## Change in volume per atom of Ni4Si3Ge (P2_1) as a function of pressure

The aim is to establish the pressure for which the change in volume per atom of Ni4Si3Ge (P2_1) lies within 0.200 % of -3.346 %. To this end, runs at several settings were made with MACE-MPA-0 in MACE 0.3.16. Calculations can be performed only at the following settings: 2, 4, 6 and 8 GPa.

The initial run is made at 4 GPa. It gives -2.413 %.
This is too high. Since a single run does not show in which direction to proceed, a second run is made at 2 GPa. It gives -1.256 %.
A linear estimate from the last two results places the target near 5.6 GPa. The run is therefore made at 6 GPa, the closest setting available, and yields -3.475 %.
This result agrees with the target of -3.346 % within the tolerance, and the search ends after three runs.